This problem asks for the biaxial strain in the (001) plane that brings the volume per atom of ZnO (P4_2/mnm) to 12.45 Å³, within 0.02 Å³. Each run is a PBEsol calculation in the unnamed plane-wave code. A run may be performed at each of the settings 0, +1, +2 and +3 %, but at no other setting.

The search begins at 0 %, where the result is 12.32 Å³. The result so far is too low, and since stretching a crystal usually gives it more volume, the setting +1 % is the appropriate next step. It gives 12.44 Å³. This is within the tolerance, and the search ends here.